### Searching crystals of space group P3m1 for a wanted maximum zone-centre phonon frequency without LO shift

The target is a maximum zone-centre phonon frequency without LO shift of 296.4 cm⁻¹, within 20.0 cm⁻¹, among 11 crystals of space group P3m1. Each candidate's maximum zone-centre phonon frequency without LO shift is calculated in turn with PBE in the unnamed plane-wave code. Earlier calculations already give the bulk modulus of every candidate. They are listed below.

```
candidate	bulk modulus (GPa)
CaTiSeO2	100
Nb2WCN2	329
MgSnN2	113
ScGa5N6	163
Cd3Hg3Se5S	44
CdHgS2	52
Ge2Sn3C	56
CsAu3PCl	11
Sn2PbTe2Se	31
MgSiN2	148
MgGeN2	127
```

For crystals of space group P3m1, earlier results show a higher maximum zone-centre phonon frequency without LO shift mostly in those with a higher bulk modulus. The search follows this.

I started with ScGa5N6. Its maximum zone-centre phonon frequency without LO shift comes out as 699.5 cm⁻¹. The result is above the target, so I took Sn2PbTe2Se, with a lower bulk modulus of 31 GPa. It gives 134.8 cm⁻¹. A linear estimate through the last two results puts the bulk modulus at about 69 GPa. The nearest remaining crystal, Ge2Sn3C at 56 GPa, gives 505.5 cm⁻¹. The linear estimate from the last two results is a bulk modulus of about 42 GPa. The closest remaining candidate is Cd3Hg3Se5S, at 44 GPa, giving 237.1 cm⁻¹. Below the target. CdHgS2 has a higher bulk modulus, 52 GPa, and gives 273.1 cm⁻¹. The search is done and did not find the crystal. Judging from the rule and the five runs made, it should have a bulk modulus between 52 GPa and 56 GPa, and none of the candidates not yet tried lies between those values. Of what was computed, CdHgS2 came closest at 273.1 cm⁻¹.